## Adjusting share of In replaced by Al to reach a specified entropy at 298 K in InAs (zinc blende)

The aim is to find the share of In replaced by Al at which InAs (zinc blende) has an entropy at 298 K of 27.3 J/(K·mol of atoms), within 0.6 J/(K·mol of atoms). Each run is a PBEsol calculation in Quantum ESPRESSO. Only the settings 0, 25, 50, 75 and 100 % are available for runs.

A first calculation at 25 % yields 36.2 J/(K·mol of atoms). This is above the target. One run does not show which way to go, so a second run is made at 50 %. It gives 33.3 J/(K·mol of atoms). Moving further the same way, to 75 %, gives 30.5 J/(K·mol of atoms). The change was in the right direction but too small. A run further on, at 100 %, yields 27.6 J/(K·mol of atoms). This matches the target within tolerance. Four runs in total.